Finding the strain along [001] under uniaxial stress that gives MgCu2SnTe4 (I-4) the volume per atom I want

To find the strain along [001] under uniaxial stress at which MgCu2SnTe4 (I-4) has a volume per atom of 29.134 Å³ (within 0.005 Å³), I ran a series of PBEsol calculations with GPAW. Runs are only possible at -1.5, -1, -0.5 and 0 %, so the answer has to come from one of those settings.

Starting at 0 %, the calculation yields 29.232 Å³.

At this point the result is too high. We know that stretching a crystal usually gives it more volume, so the search moves to −1 %, and that run gives 29.169 Å³.

From a straight line through the last two runs, the target should be met at around −1.56 %. The closest setting is −1.5 %, and it gives 29.135 Å³.

That falls within the tolerance, so no further runs are needed.